Using r2SCAN in GPAW 26.7.0, I looked for the biaxial strain in the (0001) plane at which the volume per atom of SiGe7 (P3m1) equals 23.200 Å³ to within 0.060 Å³. I could only run the calculations at 0, +1, +2 and +3 %, so the answer has to come from those settings.

I started at 0 % and got 22.468 Å³. So far the value was too low. It is well established that stretching a crystal usually gives it more volume, so the next setting to try was +1 %, and it gave 22.854 Å³. Drawing a straight line through the last two results, I expect the target near +1.9 %. I ran the closest available setting, +2 %, and got 23.236 Å³. That result lies within the tolerance, so three runs were all it took.